### Adjustment of biaxial strain in the (001) plane to set the Fermi velocity of WMoN2 (Pmm2)

The biaxial strain in the (001) plane is sought at which WMoN2 (Pmm2) has a Fermi velocity of 5.05 ×10⁵ m/s, with a tolerance of 0.02 ×10⁵ m/s. Calculations with PBE in Quantum ESPRESSO decide the question. Calculations are available only at the following settings: 0, +1, +2 and +3 %.

At 0 % the calculation yields 5.37 ×10⁵ m/s. An extreme setting was used first and gave a value above the target. The search is thus confined to the settings on the opposite side, of which +1 % is taken next. It yields 5.27 ×10⁵ m/s. The linear estimate based on the last two runs is +3.2 %. At +3 %, the nearest setting available, the result is 5.06 ×10⁵ m/s. The deviation from 5.05 ×10⁵ m/s is within the tolerance. The search is complete after three runs.